### Selecting one of the crystals of space group P-6m2 by its Debye temperature

The task is to find, among 9 crystals of space group P-6m2, one with a Debye temperature of 344 K ± 20 K. Candidates are calculated one by one with MACE-MPA-0 in MACE.

For each candidate, the volume per atom is already known from earlier calculations. The values follow.

\begin{tabular}{lr}
\hline
candidate & volume per atom (Å³) \\
\hline
Ru4WMo3 & 14.93 \\
Ti4CrAlN2 & 12.85 \\
MgAg6P4 & 17.70 \\
In2CdGeO6 & 13.82 \\
TaCo6W & 11.92 \\
TiNbAlC & 14.36 \\
Ca3BiAs2P & 35.85 \\
CuRu5 & 13.69 \\
CdAu2Ru2Ge & 16.40 \\
\hline
\end{tabular}

In crystals of space group P-6m2, volume per atom and Debye temperature mostly move in opposite directions, according to earlier results. So a larger volume per atom points to a lower Debye temperature. This guides the choice. The first candidate is CuRu5. Its Debye temperature comes out at 495 K. The result is above the target, so a crystal with a larger volume per atom comes next. This is MgAg6P4, with 17.70 Å³. Its result is 120 K. By a straight line through the last two results, the target lies near a volume per atom of 15.30 Å³. Ru4WMo3 comes closest among the rest (14.93 Å³) and gives 358 K. Its value meets the target of 344 K. This is the crystal that was looked for.